This memo describes a search for the strain along [001] under uniaxial stress at which AlGaIn2As4 (P-42m) has a minimum direct gap of 0.894 eV, within 0.006 eV. Each run is a calculation with HSE06@PBE in GPAW. Before these calculations, the structures were relaxed with r2SCAN. Calculations can be run only at the following settings: -0.8, 0, +0.8 and +1.6 %.

A first run at +0.8 % gives 0.937 eV.

This is too high, and one run alone does not show which way to go, so a second run is made at +1.6 %. It gives 0.897 eV.

This is within the tolerance, so the search ends here after two runs.